At which biaxial strain in the (001) plane does the mean nearest-neighbour distance of Al2GaSb2As (Imm2) reach 2.544 Å, within 0.001 Å? I answer this with r2SCAN calculations in VASP 6.6.1. Only the following settings can be used for a run: 0, +0.5, +1 and +1.5 %.

At 0 %, the first calculation yields 2.536 Å. So far the result has been too low. Stretching a crystal usually moves its atoms apart, which is why I chose +1 % for the next run. The result was 2.545 Å.

The search is complete after two runs, as the result falls within the tolerance. An interpolation between the runs puts the exact value of 2.544 Å at about +0.889 %.